Using VASP 6.6.1 with rSCAN, 9 crystals of space group P4/mmm that contain nitrogen are screened one at a time for a density of 5.258 g/cm³, within 0.200 g/cm³.

The mean atomic mass of every candidate is already known and is listed below.

```
candidate  mean atomic mass (u)
YScN2                     40.47
VPbNO2                    60.83
YGaN2                     46.66
NbPbNO2                   69.22
TaPbNO2                   86.83
PbSbNO2                   74.99
ZrHfN2                    74.43
Li2PbAsN                  62.00
ScBN2                     20.95
```

Among crystals of space group P4/mmm that contain nitrogen, a higher mean atomic mass has mostly gone with a higher density in earlier results, and the search uses this as a guide. A first calculation for NbPbNO2 returns 8.613 g/cm³. Too high. Moving to a lower mean atomic mass, the next candidate is YScN2 (40.47 u), which gives 5.130 g/cm³. This is the crystal the search was looking for, so it ends here.